Which of 10 crystals of space group R-3m that contain copper has a Young's modulus of 155.7 GPa within 3.0 GPa? The Young's modulus is calculated with EAM in LAMMPS, one candidate at a time.

Previously calculated mean nearest-neighbour distances of the candidates are given in the table below.

| candidate | mean nearest-neighbour distance (Å) |
|---|---|
| Ni2Cu5 | 2.53 |
| Mg2Cu3Au | 2.72 |
| CoCu2Ag | 2.56 |
| Cu3Ag2 | 2.62 |
| Cu6Pt | 2.55 |
| Ta7Cu6 | 2.60 |
| Fe5Cu3 | 2.56 |
| Co2Cu2Ag | 2.53 |
| FeCu | 2.55 |
| CoCu | 2.52 |

Earlier results for crystals of space group R-3m that contain copper show that those with a larger mean nearest-neighbour distance mostly have a lower Young's modulus, which guides the choice. The first candidate, FeCu, gives 95.5 GPa. A smaller mean nearest-neighbour distance should raise the result, so CoCu (2.52 Å) is calculated next, giving 159.9 GPa. Being too high, the result calls for a larger mean nearest-neighbour distance. Ni2Cu5, with 2.53 Å, gives 155.1 GPa. The search therefore ends here, with this crystal as the one sought.